Among 10 crystals that contain oxygen, the one with a Young's modulus of 171.27 GPa, within 6.00 GPa, was sought. The Young's modulus was calculated for one candidate at a time at the MACE-MPA-0 level with MACE 0.3.16. Below, the formation energy known from earlier calculations is tabulated for each of the candidates.

| candidate | structure | formation energy (eV/atom) |
|---|---|---|
| HfTiAlCuO6 | R3 | -2.788 |
| CsTiSeO | Pmm2 | -1.615 |
| Y3InO | Pm-3m | -1.498 |
| Li2TlCuO2 | I4mm | -1.254 |
| CaTiSO2 | P4/mmm | -2.553 |
| CdCuO2 | P4/mmm | -0.831 |
| In4SiO8 | C2/m | -1.825 |
| SrZnO2 | P4/mmm | -1.900 |
| Cs2NbSbO6 | P4/mmm | -1.867 |
| Cd4SiSnO8 | P2/m | -1.608 |

Candidates were selected with the help of earlier results for crystals that contain oxygen, which show that a higher formation energy mostly coincides with a lower Young's modulus.

For CsTiSeO, the first candidate, the Young's modulus was calculated as 21.50 GPa.

Since the value fell short of the target, HfTiAlCuO6, with a lower formation energy of -2.788 eV/atom, was calculated next, yielding 173.76 GPa.

This crystal is therefore the one that was sought, and the search was ended.